**The biaxial strain in the (100) plane at which TiO2 (Pnma) reaches a target minimum direct gap**

We searched for the biaxial strain in the (100) plane at which the minimum direct gap of TiO2 (Pnma) equals 2.58 eV to within 0.01 eV. All runs used PBEsol as implemented in the unnamed code. Calculations are available only at -1.2, 0, +1.2 and +2.4 %.

At 0 %, the first calculation gave 2.69 eV.

The value was too high, but one run cannot show the direction. We therefore ran a second calculation at -1.2 % and obtained 2.72 eV.

Since the last step led away from the target, the next run was placed at +1.2 % in the opposite direction. It yielded 2.65 eV.

The last change moved toward the target but fell short. A run further on, at +2.4 %, gave 2.59 eV.

This meets the tolerance. In total, the search required four runs.